This part searches for a value of the biaxial strain in the (0001) plane that brings the density of Hf2MoCN2 (P3m1) to 12.43 g/cm³. Results within 0.01 g/cm³ count as a match. The method is PBEsol, and the program is Quantum ESPRESSO 7.5. The calculations can only be done at -1.5, -1, -0.5 and 0 %.

I started at −1.5 %. This gives 12.47 g/cm³. So far the result is too high. Since stretching a crystal usually lowers its density, the next setting should be −1 %. The run with −1 % gives 12.40 g/cm³. The settings −1.5 % and −1 % are neighbours. The target of 12.43 g/cm³ lies between their results. Neither result is within the tolerance. The closest one is −1 %, with 12.40 g/cm³. A straight line between the two results reaches the target at about −1.21 %.